Finding the pressure that sets the lattice parameter a of Ni3Si (Cu3Au type)

For Ni3Si (Cu3Au type), the pressure is changed until the lattice parameter a is 3.477 Å, within 0.003 Å. All runs are done with revPBE in GPAW. Only the values 0, 2.5, 5 and 10 GPa can be sampled in the calculations.

A first run at 0 GPa yields 3.526 Å. The value is too high at this point. We moved to 2.5 GPa, since pressure usually shortens the lattice parameters. The new value is 3.512 Å. From a straight line through the last two points, the target lies at about 8.8 GPa. The run at 10 GPa gives 3.475 Å. The result is within the tolerance, so the search stops. In total we made three runs.